We want the share of Te replaced by S at which Bi2Sb2Te3Se3 (Cm) has a lattice parameter a of 18.830 Å, to within 0.060 Å. The runs below use PBE+D3(BJ) in VASP. Only the settings 0, 33.3, 66.7 and 100 % can be used here, so any value in between has to be judged from these runs.

At 33.3 %, the result is 19.384 Å. Since the value is too high and one run says nothing about direction, we add a run at 0 %, which yields 20.044 Å. A straight line through the last two runs reaches the target at about 61 %. The nearest available setting is 66.7 %, which gives 19.184 Å. The last two runs suggest, by a straight line, a setting of about 94 %. At 100 %, the closest available, the result is 18.863 Å. That meets the target within the tolerance, which ends the search after four runs.

The table below lists all runs described above, in the order in which they were made.

```
share replaced (%)   a (Å)
33.3                19.384
0                   20.044
66.7                19.184
100                 18.863
```